Finding the biaxial strain in the (001) plane at which NiCu3 (Pmmm) reaches a target Fermi velocity

At which biaxial strain in the (001) plane the Fermi velocity of NiCu3 (Pmmm) comes to 5.057 ×10⁵ m/s, within 0.010 ×10⁵ m/s, is settled here by calculations with PBE in VASP. Within this work, runs are possible at -3.6, -2.4, -1.2 and 0 % and at no other settings.

Starting at 0 %, the calculation gives 4.935 ×10⁵ m/s.

Because the opening run already used the outermost setting and came out too low, the search could move in one direction only. The next run used -1.2 %, with the result 4.969 ×10⁵ m/s.

According to a linear estimate from the last two runs, the target lies near -4.3 %. The closest available setting, -3.6 %, gives 5.194 ×10⁵ m/s.

Drawing a straight line through the last two results puts the target at about -2.1 %, so the next run is at -2.4 %, the nearest setting available. It gives 5.055 ×10⁵ m/s.

Since this result is close enough to the target of 5.057 ×10⁵ m/s, the search ends.